Biaxial strain in the (0001) plane and the density of NaInS2 (R-3m)

Calculations with PBEsol in SIESTA are used to determine the biaxial strain in the (0001) plane at which NaInS2 (R-3m) has a density of 3.893 g/cm³, within 0.007 g/cm³. Runs can be carried out at 0, +1, +2 and +3 %, and at no other settings.

For the first run, at 0 %, the value obtained is 3.996 g/cm³. As the result is too high and stretching a crystal usually lowers its density, the search moves to +1 %. That run gives 3.944 g/cm³. A straight line through the last two runs reaches the target at about +2.0 %. The nearest available setting is +2 %, which gives 3.894 g/cm³. The result is close enough to the target value of 3.893 g/cm³, so the search ends after three runs.